Calculations with PBEsol in GPAW with local orbitals are used to answer one question: at which biaxial strain in the (010) plane does ZrHfSn2Se8 (C2) reach a minimum direct gap of 0.66 eV, within 0.01 eV? The available settings are limited to -3, -2, -1 and 0 %. Other settings cannot be computed.

We start at 0 %. The result is 0.78 eV. The first setting tried was the outermost one available. The value it produced was too high. Only one direction is left open. The next run uses -2 % and returns 0.71 eV.

Drawing a straight line through the last two results, we expect the target near -3.4 %. We run at -3 %, the closest setting available, and obtain 0.66 eV. The run at -3 % gives 0.66 eV, which is close enough to 0.66 eV. The search ends after three runs.

For reference, all of these runs are collected in the table that follows. They appear in the order in which they were carried out.

```
strain (%),minimum direct gap (eV)
0,0.78
-2,0.71
-3,0.66
```